**Finding, among crystals of four elements, a crystal that meets a required maximum zone-centre phonon frequency without LO shift**

Among 13 crystals of four elements, we look for one whose maximum zone-centre phonon frequency without LO shift comes to 480.7 cm⁻¹ within 30.0 cm⁻¹, calculating the maximum zone-centre phonon frequency without LO shift with MACE-MPA-0+D3(BJ) in MACE for one candidate after another. As a starting point, the following table lists the mean nearest-neighbour distance for each candidate, as known from earlier calculations.

| candidate | mean nearest-neighbour distance (Å) |
|---|---|
| GdAl2GaO6 (R3) | 1.9415 |
| Y2MgZrO6 (P2_1/c) | 2.1086 |
| CuSiPS (R3m) | 2.1739 |
| NaScHf2O6 (I-42m) | 2.1321 |
| Si2SnCO8 (P3m1) | 1.5409 |
| ScTaSi2O8 (I-4m2) | 1.7100 |
| Li2TaSbO6 (R-3) | 1.9629 |
| BiSbTe2Se (Pm) | 2.9711 |
| Mo4Te6SeS (Pm) | 2.6223 |
| LaIn2PO6 (P-3m1) | 2.1735 |
| LuYGa2O6 (I-42m) | 2.0169 |
| BaTiSO2 (P4/mmm) | 2.2832 |
| Zn4CdTeSe4 (Imm2) | 2.5015 |

Earlier results for crystals of four elements show that those with a larger mean nearest-neighbour distance mostly have a lower maximum zone-centre phonon frequency without LO shift. This guides the choice among the candidates. A first calculation, for Zn4CdTeSe4, gives 231.4 cm⁻¹. Since the result falls short of the target, we turn to a smaller mean nearest-neighbour distance and take LaIn2PO6, with 2.1735 Å, which gives 567.4 cm⁻¹. On a linear estimate from the last two results, the target corresponds to a mean nearest-neighbour distance of roughly 2.2581 Å. The closest remaining candidate is BaTiSO2, at 2.2832 Å, which yields 359.4 cm⁻¹. Taking the last two results as lying on a straight line, one expects the target near a mean nearest-neighbour distance of 2.2192 Å. We therefore calculate CuSiPS, whose mean nearest-neighbour distance of 2.1739 Å is the closest left, and obtain 469.2 cm⁻¹. That agrees with 480.7 cm⁻¹ within the tolerance, so this crystal is the one we were looking for.